### The density of states near the Fermi level of MoC (WC type) as a function of thickness of a film with (11-20) faces, and where it meets the target

The aim here is a density of states near the Fermi level of 0.576 states/eV per atom for MoC (WC type), accurate to 0.006 states/eV per atom, and the setting to vary is the thickness of a film with (11-20) faces. All runs use PBE in GPAW. It is worth stating the constraint explicitly: the only settings available for runs are 5.8, 7.3, 8.7 and 10.2 Å.

Starting at 8.7 Å, we find 0.470 states/eV per atom. We are too low, but one run does not show which direction raises the value. A second run at 5.8 Å gives 0.577 states/eV per atom. The result is close enough to the target of 0.576 states/eV per atom, and no further runs are needed.